## Finding the strain along [010] under uniaxial stress that gives Li8SiGeO8 (Amm2) a chosen band gap

For Li8SiGeO8 (Amm2) I look for the strain along [010] under uniaxial stress at which the band gap comes to 4.440 eV, within 0.006 eV, using PBE calculations in ABINIT 10.8.3. The runs I have available cover -0.5, 0, +0.5 and +1 % and nothing in between.

Starting at 0 %, I find 4.460 eV.

The value is too high. With only one run I cannot yet tell in which direction to move, so I make a second run at +0.5 %, which gives 4.429 eV.

The search stops here without success. The results for 0 % and +0.5 % enclose 4.440 eV, but both fall outside the tolerance. Of the two, +0.5 % comes closest with 4.429 eV. A linear estimate between them gives about +0.32 %.